Goal: find the pressure at which Ca2ZrSnO6 (P4/mmm) has a change in volume per atom of −1.447 %, give or take 0.200 %. Method: PET-MAD-S 1.6+D3(BJ) in UPET. For this check, the available settings are 2.5, 5, 7.5 and 10 GPa, so the answer has to come from one of those.

The first calculation, at 7.5 GPa, gives −4.003 %. That's too low, and one run doesn't show which way to go, so the next is at 10 GPa. It gives −5.161 %.

The last two runs, joined by a straight line, hit the target at roughly 2.0 GPa. 2.5 GPa is the nearest setting I can use, and it gives −1.436 %. This one is inside the tolerance, and the search ends with three runs.